Target: a maximum atomic spin moment of 0.8 μB within 0.1 μB, among 12 films that contain rhodium. Each candidate was calculated individually with PBE using SIESTA. The candidates and their densities of states near the Fermi level, as obtained in earlier calculations, are as follows.

| candidate | crystal structure | film | DOS within 0.2 eV of the Fermi level (states/eV per atom) |
|---|---|---|---|
| Ni2Rh3(100) | C2/m | 7.5 Å | 1.817 |
| Co2Rh(0001) | – | 12 Å, Rh at the surface | 1.100 |
| Al2CoRh(110) | P4/mmm | 6.2 Å | 0.604 |
| Co4Rh(10-10) | – | 11 Å, Rh at the surface | 0.996 |
| Mg2Fe3Rh5(110) | – | 11 Å, Mg at the surface | 0.569 |
| Fe2CoRh(001) | Cmcm | 4.1 Å | 0.661 |
| CoRh(11-20) | R-3m | 4.0 Å | 1.709 |
| Zr2Fe3Rh5(110) | – | 11 Å, Zr at the surface | 0.987 |
| In2Fe3Rh5(110) | – | 11 Å, In at the surface | 0.635 |
| PtRh(111) | – | 9 Å, Rh at the surface | 1.947 |
| CuRh2(101) | I4/mcm | 5.5 Å | 1.774 |
| FeRh(110) | – | 11 Å, Fe at the surface | 0.798 |

The choice of candidates relied on earlier results for films that contain rhodium, in which the maximum atomic spin moment is mostly smaller where the density of states near the Fermi level is higher.

For CoRh(11-20), the first candidate, the calculated maximum atomic spin moment is 2.1 μB.

Too high. Moving to a higher density of states near the Fermi level, the next candidate is PtRh(111) (1.947 states/eV per atom), which yields 0.8 μB.

With this result within the tolerance, the search is complete. It required two runs.